There are 12 crystals that contain titanium to choose from. We want one whose maximum zone-centre phonon frequency without LO shift is 229 cm⁻¹, within 8 cm⁻¹, and we calculate one candidate at a time with GFN1-xTB in tblite 0.8.0.

We start from what is known. The following table lists the mean atomic mass of each candidate.

```
candidate         mean atomic mass (u)
Ti4CN3 (Pmmm)                     30.7
Ti5CN4 (C2/m)                     30.7
ZrTi5N6 (C2/m)                    34.6
TiRu3O8 (C2/m)                    39.9
Ti4C3N (Pm-3m)                    30.2
Ti7MoN8 (P2/m)                    33.9
Ti4CN3 (C2/m)                     30.7
ZrTi2MoS8 (C2/m)                  44.9
Ti4CN3 (Pm-3m)                    30.7
TiRh7 (Fm-3m)                     96.0
ZrTi3Se8 (P-4m2)                  72.2
TiSi5N8 (I-4)                     21.5
```

In earlier results for crystals that contain titanium, crystals with a higher mean atomic mass mostly show a lower maximum zone-centre phonon frequency without LO shift. The choice of candidate follows this trend. We start the search with Ti4CN3 (Pmmm) and obtain 544 cm⁻¹. We are above the target, so the next crystal should have a higher mean atomic mass. ZrTi3Se8 fits, with 72.2 u, and gives 332 cm⁻¹. From the last two points, a straight line gives a mean atomic mass of about 92.4 u for the target. We pick TiRh7, whose mean atomic mass of 96.0 u is nearest, and obtain 227 cm⁻¹. That is close enough to 229 cm⁻¹, and the search ends with this crystal.